Finding the share of Sn replaced by In that gives Ag7Au2Sn3 (Amm2) a chosen volume per atom

Calculations with PBEsol, run in VASP, can tell us at which share of Sn replaced by In the volume per atom of Ag7Au2Sn3 (Amm2) comes to 18.80 Å³, within a tolerance of 0.03 Å³. It helps to keep in mind that the calculations cover just 0, 33.3, 66.7 and 100 %, and nothing beyond these settings.

At 100 %, the starting point, the result is 18.12 Å³. The first run already used a setting at one end of the available range, and its result came out too low. That leaves only settings on one side to try, so the next run uses 33.3 %. It gives 18.57 Å³. That was a move in the right direction, though it fell short. Going further, to 0 %, gives 18.80 Å³. This is close enough to the target of 18.80 Å³, so the search stops after three runs.